Which of 9 crystals of space group Pm has a mean nearest-neighbour distance of 2.2751 Å within 0.0200 Å? The mean nearest-neighbour distance is calculated with MACE-MPA-0 in MACE, one candidate at a time. The known mean atomic mass of the candidates is as follows:

| candidate | mean atomic mass (u) |
|---|---|
| Mg2ZnCdS2O2 | 40.3 |
| Mg3CdHg4O8 | 69.7 |
| BaTiO3 | 46.6 |
| Zr4HfTi3Si8 | 57.0 |
| LiZnAl4Fe2Ni4 | 43.9 |
| NaAgH2O2 | 27.5 |
| AlGa2BP3N | 35.5 |
| CoPt5Si5Ge | 103.9 |
| Al4SbPN2 | 36.1 |

For crystals of space group Pm, earlier results indicate that the mean nearest-neighbour distance is mostly larger where the mean atomic mass is higher. This guides the choice.

The first candidate, NaAgH2O2, gives 1.4716 Å. Too low. The next candidate has a higher mean atomic mass: CoPt5Si5Ge, at 103.9 u, gives 2.4121 Å. The value exceeds the target, so Mg3CdHg4O8, with a lower mean atomic mass of 69.7 u, comes next and gives 2.0870 Å. After three runs, the search (target: 2.2751 Å) ended without a match. The results and the guiding rule point to a mean atomic mass between 69.7 u and 103.9 u, yet no remaining candidate lies in that interval. The closest result was 2.4121 Å, for CoPt5Si5Ge.